# Tuning the Fermi velocity of Ti2C (R-3m) through the biaxial strain in the (10-10) plane

The question addressed by these PBE calculations in SIESTA 5.4.2 is at which biaxial strain in the (10-10) plane the Fermi velocity of Ti2C (R-3m) equals 2.897 ×10⁵ m/s, within a tolerance of 0.005 ×10⁵ m/s. Runs can be performed at -1.5, -1, -0.5 and 0 %, and at no settings in between.

The first run, at 0 %, gives 2.836 ×10⁵ m/s. The opening run sat at one end of the available settings, and the value it produced was too low. The remaining candidates all lie on one side, so −1 % comes next. Its result is 2.897 ×10⁵ m/s. The value is close enough to the target, and the search ends after two runs.